Which of 10 crystals of space group Pm has a volume per atom of 15.29 Å³, within 0.40 Å³? We calculate the volume per atom for one candidate at a time, with PBEsol in VASP. For each candidate, the table shows its known mean atomic mass.

| candidate | mean atomic mass (u) |
|---|---|
| Zn3Al2Si3N8 | 28 |
| Ti5Ni3Si8 | 40 |
| Ti3CoSi4 | 39 |
| HfTi3Si4 | 54 |
| In5Ag2Au3 | 138 |
| Zr3Hf3C2N4 | 74 |
| ZrTaSiGe | 93 |
| Co2NiPd3Si3 | 64 |
| Cd2Pb6Se5S3 | 122 |
| In2Ni3Ag3 | 91 |

The choice follows a trend seen in earlier results for crystals of space group Pm. In these crystals, the volume per atom mostly rises with the mean atomic mass. A higher mean atomic mass usually means a larger volume per atom. First up is Co2NiPd3Si3, with a volume per atom of 12.41 Å³. To bring the value up, we need a higher mean atomic mass. ZrTaSiGe has 93 u and gives 16.64 Å³. Fitting a straight line to the last two results gives a mean atomic mass of about 84 u. So In2Ni3Ag3 is next, at 91 u. Its result is 15.02 Å³. So the search has found its crystal. It took three runs.